**Finding the pressure at which MoSnO5 (Amm2) reaches a target mean nearest-neighbour distance**

The goal is a mean nearest-neighbour distance of 1.872 Å for MoSnO5 (Amm2), within 0.002 Å, by adjusting the pressure. The runs below were done with LDA in CP2K. Runs can be set up at 0, 5, 10 and 15 GPa, but not at any setting other than these.

The first calculation is at 15 GPa and yields 1.850 Å. The value so far is too low. Since pressure usually brings the atoms closer together, the next setting to try is 10 GPa, which gives 1.860 Å.

A straight line through the last two runs reaches the target at about 4.0 GPa. The nearest available setting is 5 GPa, which gives 1.871 Å. That is within tolerance of the target, so the search stops here.